## Finding the strain along [010] under uniaxial stress at which WMo2Se2S4 (Cm) reaches a target volume per atom

The aim is to find the strain along [010] under uniaxial stress at which WMo2Se2S4 (Cm) has a volume per atom of 18.267 Å³, to within 0.020 Å³. I use PBE+D3(BJ) in VASP. Runs are available at -1.5, -0.75, 0, +0.75 and +1.5 % and at no other settings.

Starting at +0.75 %, I get 18.179 Å³.

Result so far: too low. It is known that stretching a crystal usually gives it more volume, which points to +1.5 %. That run gives 18.253 Å³.

It matches the target of 18.267 Å³ within the tolerance. Search complete.